### Finding the pressure that gives InCoNi (P6_3/mmc) a set mean nearest-neighbour distance

Question: at which pressure does the mean nearest-neighbour distance of InCoNi (P6_3/mmc) reach 2.46 Å, within 0.01 Å? Answered with MACE-MPA-0 calculations in MACE 0.3.16. Only the settings 0, 4, 8, 12 and 16 GPa are open for runs.

Initial setting 0 GPa gives 2.53 Å.

The last result is too high, and pressure usually brings the atoms closer together. The next run therefore uses 4 GPa and gives 2.51 Å.

Continuing in the same direction to 12 GPa gives 2.48 Å.

A straight line through the last two runs reaches the target at about 17.3 GPa. Nearest available setting: 16 GPa, giving 2.46 Å.

This meets the target within the tolerance, and no further runs are needed.